## Finding the number of layers at which MoSe2 (P6_3/mmc) reaches the wanted band gap

The question here is at which number of layers the band gap of MoSe2 (P6_3/mmc) reaches 1.550 eV, within 0.040 eV. I answered it with PBE+D2 calculations in ABINIT 10.8.3. These values were computed on structures that had already been relaxed with PBE+D3(BJ). I should say that runs are possible at 1, 2, 3 and 4 layers and at nothing in between.

Starting at 3 layers, the result was 0.921 eV.
This is below the target, but a single run doesn't show which way to move. A second run at 2 layers gave 1.094 eV.
That is an improvement, but not yet enough, so the next setting was 1 layer, further in the same direction. It gave 1.558 eV.
That meets the target within the tolerance, so there was no need to go further. In all, the search used three runs.